The question here is at which share of Se replaced by S the band gap of GaIn3Se4 (Pm) reaches 1.331 eV, within 0.030 eV. It is answered with HSE06+D3(BJ)-ATM calculations in the unnamed code. Structural relaxation was done separately, with PBE+D3(BJ), prior to the calculations reported here. Calculations for this entry are available only at 0, 25, 50, 75 and 100 %.

A first calculation at 100 % returns 1.647 eV. Too high at the extreme setting, so the next run moves inward. At 75 % the result is 1.500 eV.

By a linear estimate from the last two runs, the target should lie near 46 %. Using the closest available setting, 50 %, gives 1.325 eV. The result lies within the allowed deviation from the target, so the search ends after three runs.